Controlling the density of Hg4TeSeS2 (P3m1) with the biaxial strain in the (11-20) plane

Runs with PBE in VASP were used to locate the biaxial strain in the (11-20) plane at which the density of Hg4TeSeS2 (P3m1) equals 7.397 g/cm³ to within 0.010 g/cm³. The set of possible settings is fixed: -3, -2, -1 and 0 %.

At 0 %, the first calculation gives 7.338 g/cm³. So far the value is too low. The next setting follows from the fact that stretching a crystal usually lowers its density, which points to -1 %. Its result is 7.402 g/cm³. That is within the tolerance, so the search stops here. An interpolation between the runs puts the exact value of 7.397 g/cm³ at roughly -0.92 %.